**Selecting from crystals of space group Pm by their mean nearest-neighbour distances**

The aim of this search is to find which of 16 crystals of space group Pm has a mean nearest-neighbour distance of 2.8524 Å, within 0.0500 Å. The mean nearest-neighbour distance is calculated with rev-vdW-DF2 in Quantum ESPRESSO for one candidate at a time. The mean atomic mass of every candidate is already known and is listed in the following table.

<table>
<tr><th>candidate</th><th>mean atomic mass (u)</th></tr>
<tr><td>MoTeSe</td><td>100.8</td></tr>
<tr><td>Al3B5N8</td><td>15.4</td></tr>
<tr><td>Sn2Pb2Se3S</td><td>115.1</td></tr>
<tr><td>Ge3SnTe2Se2</td><td>93.7</td></tr>
<tr><td>Sn4TeSeS2</td><td>93.2</td></tr>
<tr><td>GeSn3Se4</td><td>93.1</td></tr>
<tr><td>HfTiTe2Se2</td><td>106.6</td></tr>
<tr><td>Sc3Ge2BiTe8</td><td>107.9</td></tr>
<tr><td>Sn4AsS2Cl</td><td>81.2</td></tr>
<tr><td>W2SeS3</td><td>90.5</td></tr>
<tr><td>Ge3PbTe3S</td><td>105.0</td></tr>
<tr><td>GePbSeS</td><td>97.7</td></tr>
<tr><td>AlB3N4</td><td>14.4</td></tr>
<tr><td>Mo4Te4Se3S</td><td>96.9</td></tr>
<tr><td>YVS6</td><td>41.5</td></tr>
<tr><td>Pb4TeSeS2</td><td>137.4</td></tr>
</table>

Earlier results for crystals of space group Pm indicate that a higher mean atomic mass mostly goes together with a larger mean nearest-neighbour distance. The choice of candidates was based on this. The first candidate is Pb4TeSeS2, and its mean nearest-neighbour distance comes out as 2.9424 Å. The value exceeds the target, and the search therefore moves to a lower mean atomic mass. For Sn2Pb2Se3S, with a mean atomic mass of 115.1 u, the result is 2.8379 Å. Since this lies within the tolerance, the crystal in question is the one sought, and the search stops after two runs.